## Finding a target longitudinal speed of sound among crystals that contain niobium

The aim was to find which of 15 crystals that contain niobium had a longitudinal speed of sound of 6.30 km/s, within 0.10 km/s. The longitudinal speed of sound was calculated for one candidate at a time with PET-MAD-S 1.6 in UPET 0.3.1.

Known values of mean atomic mass for the candidates are listed below.

| candidate | structure | mean atomic mass (u) |
|---|---|---|
| Nb2WMo | Cmmm | 116 |
| TaNbN | P4/nmm | 96 |
| NbMo3N4 | P2/m | 55 |
| Hf3Nb5C8 | Amm2 | 69 |
| HfNb2V2N5 | R3m | 54 |
| TaNbW2Si6Ge2 | Pc | 80 |
| NbRh3 | Cu3Au type | 100 |
| NbSiC2 | Pm | 36 |
| Ta2Nb2WC5 | R-3m | 79 |
| NbMoN2 | P-31m | 54 |
| NbC | NiAs type | 52 |
| HfNb5N6 | R32 | 61 |
| Hf2Ta2NbC5 | Imm2 | 87 |
| NbS | I4_1md | 62 |
| Hf2NbWO8 | P1 | 63 |

For crystals that contain niobium, earlier results indicated that the longitudinal speed of sound is mostly lower where the mean atomic mass is higher. This was used to pick candidates.

The first candidate was NbMo3N4, with a longitudinal speed of sound of 7.64 km/s.

This was too high, so a crystal with a higher mean atomic mass came next: Hf2Ta2NbC5, with a mean atomic mass of 87 u. It gave 6.05 km/s.

From the last two results, a straight line pointed to a mean atomic mass of about 82 u. The remaining crystal closest to this was TaNbW2Si6Ge2, with 80 u. Its result was 6.28 km/s.

This crystal satisfied the target within the tolerance, and no further candidates were checked.